The aim is to find, by calculation with r2SCAN in VASP, the biaxial strain in the (0001) plane for which the mean nearest-neighbour distance of Zr2Hf2C3N (R-3m) equals 2.2944 Å within 0.0010 Å. Calculations are available at -1, -0.5, 0, +0.5 and +1 % and at no other settings.

The search opens with a run at 0 %, which gives 2.2890 Å. So far the result is too low. It is known that stretching a crystal usually moves its atoms apart, and this points the search toward +0.5 %. The value there is 2.2946 Å. Since this falls within the tolerance, the search is complete.